**Tuning the density of TaPbSe2 (P-6m2) by pressure**

Calculations with PBE in CP2K were used to determine at which pressure the density of TaPbSe2 (P-6m2) came to 9.238 g/cm³, within 0.030 g/cm³. The calculations were restricted to the settings 0, 1, 2, 3 and 4 GPa, and no other values were accessible.

The search began at 4 GPa, which gave 9.625 g/cm³.
Because pressure raises the density, and the value obtained so far was too high, the appropriate next setting was 3 GPa. It gave 9.501 g/cm³.
Drawing a straight line through the last two results placed the target near 0.9 GPa. The closest setting available was 1 GPa, and it gave 9.231 g/cm³.
The search was therefore finished, having reached 9.238 g/cm³ within the tolerance.